The task is to find the biaxial strain in the (100) plane at which InAu7O4 (C2/m) has a strain normal to the plane of −4.444 %, within 0.400 %. The runs use PET-MAD-S 1.6 in UPET 0.3.1. The set of possible settings is fixed. It consists of -2, -1, +1 and +2 %.

First run: +1 %, giving −2.488 %.

Because a crystal that is stretched in a plane usually gets thinner across it and the current value is too high, the next setting to try is +2 %. This yields −4.287 %. The target was −4.444 %. This result is within the tolerance, so the search ends.